Finding the share of Si replaced by Ge that gives Si (diamond) the wanted volume per atom

The question is simple to state: what share of Si replaced by Ge gives Si (diamond) a volume per atom of 20.1 Å³, to within 0.1 Å³? Calculations with PET-OMAD-S in UPET provide the answer. I can only run the calculation at the following settings: 0, 37.5, 62.5, 75 and 100 %.

I begin at 37.5 %, which gives 20.9 Å³.

The value so far is too high, but I do not yet know which way to go. A second run at 0 % gives 20.1 Å³.

This result, 20.1 Å³ at 0 %, is within the tolerance, so the search ends after two runs.